Using LDA in SIESTA, we look for the pressure that gives WMoTe4 (Cm) a lattice parameter a of 13.5386 Å, within 0.0300 Å. Calculations are available only at the following settings: 0, 1, 2, 3 and 4 GPa.

The first run, at 0 GPa, gives 13.9612 Å.

The value so far is too high. Since pressure usually shortens the lattice parameters, the next setting lies on the side that corrects this, and it is 2 GPa. It gives 13.6478 Å.

Drawing a straight line through the last two results, we expect the target at about 2.7 GPa. The closest setting we can use is 3 GPa. It gives 13.5384 Å.

The result meets the target of 13.5386 Å within the tolerance, which ends the search after three runs.